# Search over biaxial strain in the (010) plane for a target density of TiO2 (Pbca)

Target: a density of 4.13 g/cm³ (within 0.01 g/cm³) for TiO2 (Pbca). The biaxial strain in the (010) plane is varied and each setting is calculated with rigid-ion Morse in LAMMPS. Calculations are available only at -0.8, 0, +0.8 and +1.6 %.

Starting at 0 %, the run gives 4.09 g/cm³. The last result is too low. As stretching a crystal usually lowers its density, the next candidate is -0.8 %, whose run gives 4.13 g/cm³. This is within the tolerance of the target, and the search ends after two runs.